### Searching among crystals of space group R-3m for a particular mean nearest-neighbour distance

Using PET-OMAD-S in UPET, I searched 17 crystals of space group R-3m for a mean nearest-neighbour distance of 2.4597 Å, within 0.0600 Å, one calculation at a time.

Each candidate's mean atomic mass was available before the search:

```
candidate   mean atomic mass (u)
RbLaS2                     72.12
Hf2PC                      99.99
Sc6AlN7                    28.20
TaNbSi2                    82.51
As3P                       63.93
Ni3Pb2Se2                 106.92
BaSrTi2O6                  41.67
CaGa2As2                   65.87
ZnB12C2                    14.61
Sr3P2O8                    34.83
Sr2Zn4InTl                 94.50
GaPb                      138.46
Ge2B13                     19.05
WMo                       139.90
PbBi                      208.09
ZnSiN2                     30.37
TaMo3                     117.20
```

Earlier results for crystals of space group R-3m show that those with a higher mean atomic mass mostly have a larger mean nearest-neighbour distance, and I used this to guide my choice.

1. I began with Hf2PC and got 2.3923 Å.
2. That is too low, so next comes a crystal with a higher mean atomic mass: Ni3Pb2Se2, with 106.92 u. It gives 2.4412 Å.

That meets the target of 2.4597 Å, so this crystal is the one.